For BN (zinc blende), I look for the share of B replaced by Al that brings the lattice parameter a to 4.22 Å, with a tolerance of 0.04 Å. Each run is a PBE calculation in VASP 6.6.1. I can only run the calculation at the following settings: 0, 25, 75 and 100 %.

I start with a run at 0 % and obtain 3.63 Å. At the extreme setting I started from, the result was too low. With just one direction left open, 25 % is next, and it gives 3.84 Å. Fitting a straight line through the two latest runs, I estimate 70 %. At 75 %, the closest setting available, the value is 4.22 Å. This is within the tolerance, so the search ends here.

To close, I list the runs described above in the table below, kept in the order in which I ran them.

```
share replaced (%)  a (Å)
0                    3.63
25                   3.84
75                   4.22
```